Which of 12 crystals of space group Imm2 has an effective electron mass of 1.390 mₑ, within 0.050 mₑ? The effective electron mass is calculated with PBEsol in VASP, one candidate at a time.

The table lists the band gap of every candidate, taken from earlier calculations.

| candidate | band gap (eV) |
|---|---|
| CaZrAl2O6 | 3.6 |
| BaZrAl2O6 | 3.3 |
| Al5Sb4P | 0.7 |
| SrZrAl2O6 | 3.5 |
| MgZn4O5 | 1.0 |
| Al2SeS2 | 1.1 |
| ZrAl2PbO6 | 2.3 |
| Mg5TeSe2S2 | 1.8 |
| LuScAl2O6 | 3.8 |
| Al4BSbAs4 | 0.9 |
| ScGaCu2O4 | 1.4 |
| Mg3Te2Se | 2.1 |

Within crystals of space group Imm2, earlier data link a larger band gap with a larger effective electron mass in most cases. This guides the choice, and the rule is not applied beyond crystals of space group Imm2. A first calculation for Mg3Te2Se yields 0.175 mₑ. The result falls short of the target. Next is LuScAl2O6, whose band gap is larger at 3.8 eV, and it gives 1.403 mₑ. This crystal is the one sought, and the search ends after two runs.